Among 12 crystals of space group C222_1, one with a minimum optical phonon frequency of 69.58 cm⁻¹, within 2.00 cm⁻¹, is sought. Calculations with MACE-MPA-0 in MACE are run one candidate at a time.

Earlier calculations give the bulk modulus of each candidate. The table lists these values.

```
candidate	bulk modulus (GPa)
GeSn3C2	90.6
Na2MgSiO4	67.7
SnSiO4	19.2
SiCO4	53.6
GePb3C2	58.3
Na2ZnSiO4	69.3
NaLiAl2O4	81.9
NaLiAl2Se4	28.4
NaLiAl2S4	37.4
GaIn2P3	72.1
Na2CdSiO4	63.9
AlGaBAs3	74.7
```

For crystals of space group C222_1, earlier results link the bulk modulus and the minimum optical phonon frequency. A higher bulk modulus mostly means a higher minimum optical phonon frequency. The choice of candidates follows this rule.

NaLiAl2S4 is the first candidate. It gives 28.43 cm⁻¹. Too low. A crystal with a higher bulk modulus is next. NaLiAl2O4 has 81.9 GPa and gives 86.97 cm⁻¹. By a linear estimate, the target needs a bulk modulus of about 68.7 GPa. Among the remaining crystals, Na2ZnSiO4 is closest at 69.3 GPa. Its result is 44.48 cm⁻¹. A straight line through the last two points suggests a bulk modulus of about 76.7 GPa. The candidate left that comes nearest is AlGaBAs3, with 74.7 GPa. It gives 79.76 cm⁻¹. The last two results, on a straight line, put the target near 73.1 GPa in bulk modulus. The nearest remaining candidate, GaIn2P3 (72.1 GPa), gives 68.86 cm⁻¹. This is the crystal we were looking for. No more candidates are needed.